At which pressure does the lattice parameter a of Si3C (R3m) reach 2.94 Å, within 0.02 Å? We answer this with calculations using PBEsol in VASP. The available settings are 0, 5, 10, 15 and 20 GPa. Values between them cannot be run.

We start at 15 GPa. The result is 3.13 Å.

The next run uses 20 GPa and gives 2.95 Å. This choice follows from two facts: the value so far is too high, and pressure usually shortens the lattice parameters.

This result is within the tolerance, and the search ends after two runs.